Calculations with vdW-DF-cx in SIESTA 5.4.2 were run one candidate at a time to find which of 10 crystals that contain aluminium had a band gap of 4.0 eV, within 0.1 eV. The geometries came from an earlier relaxation with PBE. The following table lists the mean atomic mass, already known for each candidate.

| candidate | structure | mean atomic mass (u) |
|---|---|---|
| KAlO2 | Fd-3m | 24.5 |
| Al4InSb5 | Imm2 | 83.2 |
| Al4In | I4/mmm | 44.5 |
| RbAlO2 | Fd-3m | 36.1 |
| Al4CuIr | I422 | 60.6 |
| AlInO3 | C2/m | 38.0 |
| Al3GaB2N6 | Cm | 21.4 |
| Al5Ni2Cu2Ir | Cm | 57.2 |
| AlBN2 | P3m1 | 16.5 |
| TiAlCoIr | P4mm | 81.5 |

For crystals that contain aluminium, earlier results had shown that the mean atomic mass and the band gap mostly moved in opposite directions, with a higher mean atomic mass giving a smaller band gap. We relied on this when choosing.

The first candidate was Al4In, whose band gap came out at 0.0 eV. The value fell short of the target, so the search turned to a crystal with a lower mean atomic mass, AlBN2 at 16.5 u. The result was 3.9 eV. That result matched 4.0 eV within the tolerance, so the search stopped after two runs.